r2SCAN+rVV10 calculations in VASP are used to find, among 10 crystals that contain oxygen, one with a mean nearest-neighbour distance of 2.3193 Å. A result within 0.0300 Å counts as a match. Candidates are calculated one by one. The mean atomic mass is available for all candidates before the search. The list follows.

```json
[
  {"candidate": "Cu4SO (P-43m)", "mean atomic mass (u)": 50},
  {"candidate": "GeSnO3 (C2/m)", "mean atomic mass (u)": 48},
  {"candidate": "SiGeSn2O8 (Immm)", "mean atomic mass (u)": 39},
  {"candidate": "ZrSn3O8 (R-3)", "mean atomic mass (u)": 48},
  {"candidate": "BPO4 (I-4)", "mean atomic mass (u)": 18},
  {"candidate": "VO2 (rutile)", "mean atomic mass (u)": 28},
  {"candidate": "CO2 (Cmce)", "mean atomic mass (u)": 15},
  {"candidate": "SrSnO3 (cubic perovskite)", "mean atomic mass (u)": 51},
  {"candidate": "BaO (P4/nmm)", "mean atomic mass (u)": 77},
  {"candidate": "LaLuO3 (P3m1)", "mean atomic mass (u)": 72}
]
```

The choice is guided by earlier results for crystals that contain oxygen. In these, a higher mean atomic mass mostly comes with a larger mean nearest-neighbour distance.

The search starts with CO2. The result is 1.1673 Å. Below the target. The search turns to BaO, whose mean atomic mass is 77 u, a higher value. Its result is 2.6080 Å. By a straight line through the last two results, the target lies at a mean atomic mass of about 65 u. Among those not yet calculated, LaLuO3 is closest, with 72 u. Its result is 2.2611 Å. Search closed without a match after three runs. The results so far and the search rule put the wanted mean atomic mass between 72 u and 77 u. No untried candidate has a mean atomic mass in that interval. The closest result was that of LaLuO3, at 2.2611 Å.